Let us find the share of Ta replaced by Nb at which TaC (rock salt) reaches a density of 9.4 g/cm³, to within 0.3 g/cm³. We try settings one at a time, calculating each with UPET at the PET-OMat-S level. For this exercise, a calculation can be done at 0, 25, 50, 75 and 100 %, but not in between or beyond these values.

At 50 %, the first calculation gives 10.9 g/cm³. That is too high. From one run we cannot tell which way to go, so we try 75 % next. It gives 9.3 g/cm³. The result falls within the tolerance, so the search is finished after two runs.